Using optB88-vdW in CP2K 2026.2, the biaxial strain in the (001) plane was adjusted from run to run to bring the density of YSc2InN4 (I-4m2) to 5.734 g/cm³, within 0.008 g/cm³. The available settings are limited to -0.75, 0, +0.75 and +1.5 %.

Starting at 0 %, the value obtained is 5.679 g/cm³.
The current value is too low, and stretching a crystal usually lowers its density. The search therefore continued with -0.75 %, which produced 5.734 g/cm³.
As this is close enough to the target of 5.734 g/cm³, no further runs were needed.